The mean nearest-neighbour distance of Zr3AlN (Cmcm) is to be brought to 2.393 Å, within 0.001 Å. The required biaxial strain in the (001) plane is found by runs with PBE, done in VASP 6.6.1. Calculations can be carried out at -1.5, -1, -0.5 and 0 %, and at no other settings.

First, 0 % is tried. It gives 2.399 Å. −0.5 % is chosen next. The reason is that the current value is too high and stretching a crystal usually moves its atoms apart. The run at −0.5 % gives 2.394 Å. The target of 2.393 Å is met at −0.5 %, with 2.394 Å. All together, two runs were needed.